**VHgPb3P4 (P-43m): finding the pressure that gives a chosen density**

Which pressure brings the density of VHgPb3P4 (P-43m) to 7.224 g/cm³, within 0.040 g/cm³? Calculations with PBEsol, carried out in VASP, settle this. The settings open to calculation are 0, 2, 4, 6 and 8 GPa.

The first run, at 0 GPa, gives 6.894 g/cm³. The value so far is too low. It is known that pressure raises the density. The next setting is therefore 4 GPa, on the side this points to. It gives 7.350 g/cm³. By a linear estimate, the target lies at about 2.9 GPa. The closest setting we can use is 2 GPa, which gives 7.134 g/cm³. The results for 2 GPa and 4 GPa enclose the target of 7.224 g/cm³. These two settings are adjacent among those available. Neither is close enough to the target. The better of the pair is 2 GPa, at 7.134 g/cm³. A straight line through both results crosses the target at roughly 2.8 GPa.